Among 9 crystals of space group Pmmm, I searched for one whose maximum atomic spin moment equals 2.819 μB to within 0.100 μB, using PBE calculations in the unnamed plane-wave code, one candidate at a time.

The table below gives the volume per atom of every candidate, taken from earlier calculations.

| candidate | volume per atom (Å³) |
|---|---|
| NbMnB4 | 8.59 |
| Cr3NiC4 | 8.56 |
| FePd3 | 14.69 |
| HfTi2VO8 | 11.09 |
| Fe3Co4Pd5 | 13.21 |
| Fe3Co4Pt5 | 13.36 |
| Ni2PdPt | 13.34 |
| Mn2PdPt | 14.70 |
| TaMnB4 | 8.59 |

I picked the next candidate using a trend seen in earlier results for crystals of space group Pmmm, where those with a larger volume per atom mostly also have a larger maximum atomic spin moment. The maximum atomic spin moment of Mn2PdPt, the first candidate, is 3.713 μB. Since the result exceeds the target, the next candidate has a smaller volume per atom. I took Ni2PdPt (13.34 Å³) and obtained 0.799 μB. From a linear estimate based on the last two results, the target corresponds to a volume per atom near 14.28 Å³. The closest remaining candidate is FePd3, with 14.69 Å³. Its result is 3.238 μB. Because this is too high, I picked Fe3Co4Pt5 next, with a smaller volume per atom (13.36 Å³). The calculation yields 3.078 μB. Based on the results so far and the rule that guided the search, the crystal I was looking for should have a volume per atom between 13.34 Å³ and 13.36 Å³. None of the candidates I had not yet tried falls in that range, so I ended the search after four runs. The closest result was that of Fe3Co4Pt5, with 3.078 μB.